Calculations with PBE in CP2K 2026.2 were run for WMo3Se2S6 (Cm) to find the pressure giving a band gap of 0.618 eV, within 0.020 eV. The geometries came from an earlier relaxation with r2SCAN+D3(BJ). Calculations were possible only at 0, 2, 4 and 6 GPa, so the search was restricted to these settings.

The first run, at 0 GPa, gave 0.832 eV.

The opening run sat at one end of the range of settings, and its result was too high. That left settings on one side only, and the run at 4 GPa that followed gave 0.610 eV. This was within the tolerance, and the search ended there.